Among 8 crystals that contain calcium, I'm looking for one whose band gap comes to 1.757 eV, within 0.200 eV. Method: HSE06 in VASP, one candidate per run. These runs start from structures that PBEsol had already relaxed.

Known mean atomic mass for all candidates:

\begin{tabular}{lr}
\hline
candidate & mean atomic mass (u) \\
\hline
Ca3ZnF8 (Cmmm) & 28.1 \\
CaLiSb (P4/nmm) & 56.3 \\
CaZrSnPbO6 (F-43m) & 55.3 \\
CaH12I2O6 (P321) & 19.1 \\
CaMgC2O6 (R-3) & 18.4 \\
Ca2TiSnO6 (P4mm) & 34.3 \\
Ca2InSbO6 (P4/mmm) & 41.3 \\
Ca6GeSnO2 (P4/mmm) & 46.4 \\
\hline
\end{tabular}

For crystals that contain calcium, previous results show the band gap is mostly smaller where the mean atomic mass is higher. We use this to pick the next candidate.

1. Starting with Ca6GeSnO2, the calculated band gap is 0.408 eV.
2. The result is below the target, so the next candidate should have a lower mean atomic mass. Ca2InSbO6 has 41.3 u and comes out at 1.653 eV.

So this crystal is the one, and no further candidates need checking.